## Finding the thickness of a film with (100) faces that gives BaCo2Ge2 (I4/mmm) a chosen density of states near the Fermi level

Which thickness of a film with (100) faces gives BaCo2Ge2 (I4/mmm) a density of states near the Fermi level of 0.61 states/eV per atom, within 0.01 states/eV per atom? We find out by calculation with r2SCAN in VASP. The atomic positions and cells had already been relaxed with PBEsol. Only the settings 4, 5.9, 7.9 and 9.9 Å are open to us.

We begin at 9.9 Å. The result is 0.72 states/eV per atom. The search starts at the edge of the range of settings. That first value is already too high. So every remaining candidate lies on one side. Next comes 7.9 Å. The result is 0.71 states/eV per atom.

The last step went the right way but not far enough. So the next run is at 5.9 Å, further on. It gives 0.61 states/eV per atom. This meets the target within the tolerance. The search took three runs.